Using VASP 6.6.1 with PBEsol, we search for the biaxial strain in the (0001) plane at which Zn6CdTe4Se3 (R3m) has a volume per atom of 26.31 Å³, to within 0.05 Å³. Runs can be done at 0, +1, +2 and +3 %, but not at any setting in between or beyond.

A first calculation at +2 % yields 27.03 Å³. The value we have is too high, and we know that stretching a crystal usually gives it more volume. That points us to +1 %. This run gives 26.68 Å³. A straight line through the last two runs reaches the target at about −0.1 %. The nearest available setting is 0 %, which gives 26.33 Å³. That falls close enough to 26.31 Å³, and the search is done.